Finding the biaxial strain in the (11-20) plane at which Al7Pt3WMo (P312) reaches a target volume per atom

To determine at which biaxial strain in the (11-20) plane the volume per atom of Al7Pt3WMo (P312) comes to 14.97 Å³ (within 0.03 Å³), we performed a series of r2SCAN calculations with VASP. Runs can be carried out only at -4.5, -3, -1.5 and 0 %, with no intermediate settings.

At -4.5 %, the initial run returns 14.37 Å³. It is known that stretching a crystal usually gives it more volume. As the value reached so far is too low, the search moves to the side this points to, where -1.5 % gives 14.75 Å³. According to a linear estimate from the last two runs, the target is reached at about +0.2 %. At 0 %, the closest available setting, we find 14.97 Å³. This agrees with the target of 14.97 Å³ within the tolerance, and the search therefore ends here.

All runs described above are summarised below, listed in the sequence in which they were performed.

```
strain (%)  volume per atom (Å³)
-4.5                       14.37
-1.5                       14.75
0                          14.97
```